I am looking for a crystal among 14 crystals of space group R3m whose effective electron mass is 0.96 mₑ, give or take 0.03 mₑ. Each candidate is calculated separately with PBE in SIESTA.

The candidates and their band gaps, taken from earlier calculations, are listed below.

<table>
<tr><th>candidate</th><th>band gap (eV)</th></tr>
<tr><td>Al5As2P3</td><td>1.409</td></tr>
<tr><td>Cd7Se2S5</td><td>0.666</td></tr>
<tr><td>Al3Ga2As3P2</td><td>1.045</td></tr>
<tr><td>Ga3AlAs4</td><td>0.345</td></tr>
<tr><td>Si4SnC5</td><td>1.053</td></tr>
<tr><td>NaLiMgMn3O8</td><td>1.163</td></tr>
<tr><td>Zn4CdSe4S</td><td>0.850</td></tr>
<tr><td>MgZn2In2O6</td><td>0.913</td></tr>
<tr><td>Si7GeC8</td><td>1.126</td></tr>
<tr><td>Ge2SnN4</td><td>0.373</td></tr>
<tr><td>NaSbSeS</td><td>0.848</td></tr>
<tr><td>Zn3AlGaO6</td><td>1.331</td></tr>
<tr><td>Ti2Ni2SiGe</td><td>0.714</td></tr>
<tr><td>Y2ScInN4</td><td>0.846</td></tr>
</table>

Among crystals of space group R3m, a larger band gap has mostly gone with a larger effective electron mass in earlier results, so I chose the next candidate on that basis.

The first candidate is NaLiMgMn3O8, with an effective electron mass of 1.50 mₑ.

Since the result is above the target, I picked a crystal with a smaller band gap: Ti2Ni2SiGe, at 0.714 eV. It gives 0.95 mₑ.

The result meets the target value 0.96 mₑ, so this is the crystal I was looking for.